# The strain along [110] under uniaxial stress at which SrLiGaP2 (I-4m2) reaches a given minimum direct gap

The runs below search for the strain along [110] under uniaxial stress that gives SrLiGaP2 (I-4m2) a minimum direct gap of 1.54 eV, allowing 0.01 eV either way. They were done with HSE06@PBE in GPAW 26.7.0. Before these calculations, all structures were relaxed with a different method, PBEsol. Calculations exist at -2, -1, 0, +1 and +2 %. Settings in between were not run.

The first setting tried is +2 %, and the result is 1.52 eV. The first run used a setting at one end of the available range, and its value came out too low. Only settings on one side of it remain, so the next run uses +1 %. It gives 1.54 eV. The target is met at +1 %, with a result of 1.54 eV. This took two runs.